### How the lattice parameter c of Si3N4 (P6_3/m) depends on share of Si replaced by Nb

We want the share of Si replaced by Nb at which Si3N4 (P6_3/m) has a lattice parameter c of 2.9716 Å, give or take 0.0030 Å. I used SevenNet-l3i5 in SevenNet 0.13.0 to find it. I can only run it at 0, 4.17, 8.33 and 16.67 %.

Starting at 4.17 %, I got 2.9486 Å. That is too low. One run doesn't show which way to go, so I made a second one at 8.33 %. It gives 2.9646 Å. The change went the right way but fell short. Going on to 16.67 % gives 2.9807 Å. No setting meets the tolerance. 8.33 % and 16.67 % are neighbours, and the target of 2.9716 Å falls between their results. Both miss it by too much. The nearest is 8.33 % at 2.9646 Å. Interpolating linearly, the target would be reached near 12.0 %.